Among 12 crystals that contain aluminium, we look for an electronic permittivity of 3.3, allowing a tolerance of 0.3. The electronic permittivity is computed with PBEsol in Quantum ESPRESSO, one candidate at a time. The crystal structures had been relaxed with PBE before these calculations.

The table below lists the band gap of the candidates, as obtained in earlier calculations.

```
candidate    structure  band gap (eV)
Al2O3              R-3            5.6
Al2O3             R-3c            5.8
ScAlN2           P-4m2            2.1
AlN           P6_3/mmc            3.2
AlN        zinc blende            3.2
GaAlP2           P-4m2            1.5
AlGaIn2O6        P-6m2            1.5
ScAlN2            P3m1            3.1
TaAlO4           I-4m2            2.3
AlN           wurtzite            4.0
AlP        zinc blende            1.5
AlAs       zinc blende            1.4
```

The choice of the next candidate follows a tendency seen in earlier results for crystals that contain aluminium, where a larger band gap mostly goes with a lower electronic permittivity.

A first calculation for AlN (zinc blende) yields 4.7. Because this is too high, the search moves to AlN (wurtzite), a crystal with a larger band gap of 4.0 eV. Its result is 4.6. With the result above the target, we continue with Al2O3 (R-3), whose band gap is larger at 5.6 eV. It gives 3.2. This crystal is therefore the one that was sought, and the search ends after three runs.